This section describes a search among 9 tellurium-doped crystals for a substitution energy of 0.62 eV, allowing 0.05 eV. Candidates are calculated one at a time with r2SCAN in VASP. The table below lists the change in volume per atom of each candidate, as known from earlier calculations.

| candidate | crystal structure | defect | change in volume (%) |
|---|---|---|---|
| AlGaSbAs | R3m | Te-doped, cell of 28 atoms | 0.6 |
| Al2In3As5 | Cm | Te-doped, cell of 30 atoms | 2.7 |
| BaZn2As2 | I4/mmm | Te-doped, cell of 25 atoms | 2.4 |
| Al3In2As3P2 | R3m | Te-doped, cell of 30 atoms | 2.6 |
| TlCl | Cmcm | Te-doped, cell of 24 atoms | 2.1 |
| Sr4As2O | I4/mmm | Te-doped, cell of 35 atoms | 0.9 |
| CdGeP2 | I-42d | Te-doped, cell of 32 atoms | 2.8 |
| MgHgSe2 | R3m | Te-doped, cell of 28 atoms | 1.7 |
| In4SbAsP2 | P-42m | Te-doped, cell of 32 atoms | 0.9 |

Among tellurium-doped crystals, a larger change in volume per atom mostly goes with a higher substitution energy, as earlier results show. This tells us which candidates to try first.

We begin with Te-doped In4SbAsP2, whose substitution energy comes out at 0.16 eV. We are below the target, so a crystal with a larger change in volume per atom comes next. For Te-doped MgHgSe2, with 1.7 %, the value is 0.65 eV. This crystal therefore meets the target of 0.62 eV within the tolerance, and the search ends after two runs.